**Tuning the density of AlInO3 (R3c) through the biaxial strain in the (10-10) plane**

To find the biaxial strain in the (10-10) plane at which AlInO3 (R3c) attains a density of 5.929 g/cm³, within 0.006 g/cm³, we performed a series of SevenNet-0 calculations with SevenNet. Since runs are possible only at -0.5, 0, +0.5 and +1 %, the answer is restricted to these values.

At 0 %, the initial run gives 5.969 g/cm³.

It is known that stretching a crystal usually lowers its density. As the current result was too high, this pointed to +0.5 % as the next setting, and the run there gave 5.931 g/cm³.

This is close enough to the target of 5.929 g/cm³ to fall within the tolerance, which ended the search.